# Determination of the share of Bi replaced by As at which Mg3Bi2 (C2/m) attains a specified density

Calculations with PBEsol in VASP 6.6.1 are used to establish the share of Bi replaced by As that gives Mg3Bi2 (C2/m) a density of 5.91 g/cm³, to within 0.10 g/cm³. Runs are limited to the following settings: 0, 25, 50, 75 and 100 %.

Starting at 100 %, the calculation yields 3.52 g/cm³. At the outermost setting used in the first run, the value came out too low, which leaves only the settings on one side. Of these, 50 % is taken next and gives 4.86 g/cm³. The last two runs, joined by a straight line, put the target at roughly 11 %. The run is made at 0 %, the nearest available setting, and gives 5.92 g/cm³. Agreement with the target within the tolerance is reached, and the search is closed, three runs having been made.